For SrF2 (fluorite), the biaxial strain in the (110) plane that brings the in-plane stress to −1.07 GPa within 0.20 GPa was sought through calculations with MACE-MPA-0 in MACE 0.3.16. No settings other than -1.6, -0.8, +0.8 and +1.6 % can be used in the calculations.

The calculation at +0.8 %, the first of the series, gave 0.91 GPa. Because more stretching needs more tensile stress, a value that is too high indicates on which side the next setting should lie. Accordingly, −1.6 % was tried, with a result of −1.98 GPa.

A straight line through the last two runs reaches the target at about −0.84 %. The nearest available setting, −0.8 %, gave −0.96 GPa. This lies within the tolerance, and the search was ended after three runs.